# Films that contain cadmium selected by their ionisation energy

We ask which of 10 films that contain cadmium has an ionisation energy of 5.50 eV, within 0.04 eV. The ionisation energy is calculated with LDA in CP2K 2026.2, one candidate at a time. The geometries were taken from an earlier relaxation with PBEsol.

Each candidate's band gap is known from earlier calculations. These values are shown below.

```
candidate           crystal structure    film  band gap (eV)
Zn3Cd2SeS4(11-20)                 R3m   4.0 Å           2.31
Zn4CdSe5(11-20)                   R3m   4.0 Å           2.29
ZnCd3Se4(11-20)                  P3m1  10.5 Å           1.38
Cd5TeS4(11-20)                    R3m   8.4 Å           1.36
ZnCdO2(11-20)                    P3m1   5.1 Å           1.11
CdHg4Te5(11-20)                   R3m   4.6 Å           1.61
NaLaCd4P4(100)                   P2/m   7.0 Å           0.88
MgCdSeS(11-20)                    R3m   4.2 Å           2.57
CdTe(11-20)                  wurtzite  11.5 Å           1.51
Zn3Cd2Se2S3(11-20)                R3m   6.0 Å           2.03
```

Earlier results give a useful pointer here: among films that contain cadmium, those with a larger band gap tend, in most cases, to have a higher ionisation energy as well.

The first candidate is MgCdSeS(11-20), and its ionisation energy comes out as 6.36 eV. Being above the target, this result leads us to CdTe(11-20), which has a smaller band gap of 1.51 eV. The calculation returns 5.48 eV. Since this result falls within the tolerance, this is the crystal that was sought, found after two runs.